Our target is a bulk modulus of 86.0 GPa, with a tolerance of 10.0 GPa, somewhere among 11 crystals of two elements. We calculate the candidates one by one with LDA in VASP 6.6.1. For each candidate, the mean nearest-neighbour distance is already available from earlier calculations. The values are as follows.

\begin{tabular}{lrr}
\hline
candidate & structure & mean nearest-neighbour distance (Å) \\
\hline
Se3S & Im-3m & 2.7190 \\
TlS & I4/mcm & 2.7277 \\
TaC & rock salt & 2.2125 \\
FeNi3 & Cu3Au type & 2.4389 \\
Li3Sb & Fm-3m & 2.7778 \\
ZrO2 & fluorite & 2.1792 \\
KW3 & Fm-3m & 2.7965 \\
MoSn2 & P6\_222 & 2.8628 \\
TiB2 & P6/mmm & 1.9363 \\
MnFe & P4/mmm & 2.4023 \\
LuH2 & fluorite & 2.1305 \\
\hline
\end{tabular}

In earlier results for crystals of two elements, the bulk modulus has mostly been lower where the mean nearest-neighbour distance is larger, so the mean nearest-neighbour distance serves as a guide for picking candidates. The search begins with TlS, whose bulk modulus is 37.2 GPa. That is too low, so the next candidate has a smaller mean nearest-neighbour distance: FeNi3, with 2.4389 Å. It gives 248.5 GPa. Drawing a straight line through the last two results, we expect the target near a mean nearest-neighbour distance of 2.6610 Å. The closest remaining candidate is Se3S at 2.7190 Å, which gives 89.2 GPa. Its result is within the tolerance, so the search stops here with this crystal as the answer.